### A search of crystals of space group Cmc2_1 by band gap

The question is which of 11 crystals of space group Cmc2_1 has a band gap of 3.32 eV, within 0.10 eV. I calculated the band gap for one candidate at a time, with revTPSS in VASP 6.6.1. The geometries come from an earlier relaxation with PBEsol. That is not the method behind the values here.

The candidates and their known mean atomic mass:

| candidate | mean atomic mass (u) |
|---|---|
| Si2As2O | 44.40 |
| Na2FeO3 | 24.97 |
| Ag2GeO3 | 56.06 |
| Ga2InN3 | 49.38 |
| Si2N2O | 20.04 |
| Ge2N2O | 37.85 |
| Ga2InP3 | 57.86 |
| TaAlO4 | 45.32 |
| Ga2InAs3 | 79.84 |
| ScTaO4 | 48.32 |
| Na2GeO3 | 27.77 |

Among crystals of space group Cmc2_1, a higher mean atomic mass mostly goes with a smaller band gap. That is what earlier results show. It guided my choice here.

The search began with Ge2N2O. That gives 2.79 eV. Too low, so I picked Na2GeO3, whose mean atomic mass is lower at 27.77 u. Its result is 3.34 eV. This is the one. The search among the crystals stops here.